ZrH2 (I4/mmm): adjusting the pressure to set the entropy at 298 K

The task is to find the pressure that gives ZrH2 (I4/mmm) an entropy at 298 K of 10.32 J/(K·mol of atoms) within 0.05 J/(K·mol of atoms). Each run is a PBEsol calculation in VASP. Calculations can only be done at 0, 5, 10 and 15 GPa.

The first run is at 0 GPa and gives 11.32 J/(K·mol of atoms). The first result, taken at the outermost setting, exceeded the target. The search can only move one way from there, so 10 GPa followed, giving 10.62 J/(K·mol of atoms). The straight line through the two most recent points crosses the target at about 14.3 GPa. Running at 15 GPa, the nearest option, gives 10.35 J/(K·mol of atoms). That result is within the tolerance of the target, which ends the search.